This study searches for the biaxial strain in the (001) plane that brings the volume per atom of Si5GeC4 (I-4) to 11.81 Å³, to within 0.01 Å³, using PET-OMAD-S+D3(BJ) calculations in UPET 0.3.1. Only the settings -1, -0.5, 0, +0.5 and +1 % were available for the runs.

We start at -0.5 %, where the calculation yields 11.67 Å³. At this point the result is too low. It is known that stretching a crystal usually gives it more volume. This points the search toward +0.5 %, where the value is 11.81 Å³. The result lies within the tolerance, and the search is complete after two runs.